This search aimed to find, among 8 crystals of space group Ima2 that contain silicon, one whose maximum zone-centre phonon frequency without LO shift came within 30 cm⁻¹ of 309 cm⁻¹. Each candidate was calculated in turn with MACE-MPA-0 using MACE 0.3.16.

The table below gives the mean atomic mass of every candidate, which was known beforehand.

| candidate | mean atomic mass (u) |
|---|---|
| FeSiPb | 97 |
| ZrWSi | 101 |
| HfTaSi | 129 |
| TiSiO4 | 23 |
| SnSiO4 | 35 |
| TaNbSi | 101 |
| ZrTaSi | 100 |
| TiTaSi | 86 |

In selecting candidates, I relied on the trend found earlier for crystals of space group Ima2 that contain silicon: those with a higher mean atomic mass mostly showed a lower maximum zone-centre phonon frequency without LO shift.

First, TiSiO4 was calculated, with a result of 1072 cm⁻¹.

As the result lay above the target, ZrTaSi was taken next for its higher mean atomic mass of 100 u, and it gave 290 cm⁻¹.

The search therefore ended with this crystal, which came within the tolerance of the target.